A survey of crystals that contain lutetium in search of a wanted effective hole mass

Suppose we need a crystal with an effective hole mass of 0.99 mₑ, within 0.03 mₑ, from a set of 13 crystals that contain lutetium. Calculations with r2SCAN in VASP are done for one candidate after another.

Earlier calculations give the band gap for every candidate, as listed in the following table.

<table>
<tr><th>candidate</th><th>structure</th><th>band gap (eV)</th></tr>
<tr><td>LuYS3</td><td>R32</td><td>2.86</td></tr>
<tr><td>Lu2YSc3O9</td><td>P3m1</td><td>3.84</td></tr>
<tr><td>LuVSe4</td><td>I4_1/amd</td><td>0.49</td></tr>
<tr><td>La2LuAlO6</td><td>P-6m2</td><td>3.84</td></tr>
<tr><td>LuAlGa2Se6</td><td>R3</td><td>0.77</td></tr>
<tr><td>LuYAl2O6</td><td>P-3m1</td><td>4.25</td></tr>
<tr><td>LuYAl2O6</td><td>P2_1/c</td><td>3.56</td></tr>
<tr><td>LuSc2AlO6</td><td>P-6m2</td><td>4.02</td></tr>
<tr><td>CsLuS2</td><td>R-3m</td><td>2.43</td></tr>
<tr><td>LaLuSe3</td><td>Pnma</td><td>2.24</td></tr>
<tr><td>LaLu4Sc3S12</td><td>Pm</td><td>2.05</td></tr>
<tr><td>LuNiP</td><td>half-Heusler</td><td>0.63</td></tr>
<tr><td>LaLuIn2O6</td><td>I-42m</td><td>2.85</td></tr>
</table>

For crystals that contain lutetium, a larger band gap mostly goes with a larger effective hole mass, as earlier results show. We use this to choose among the candidates.

The first candidate is LaLuSe3, and its effective hole mass comes out as 0.42 mₑ. Being below the target, this points to a larger band gap, so we try Lu2YSc3O9 at 3.84 eV. It yields 1.00 mₑ. This crystal is the one we were looking for, found after two runs.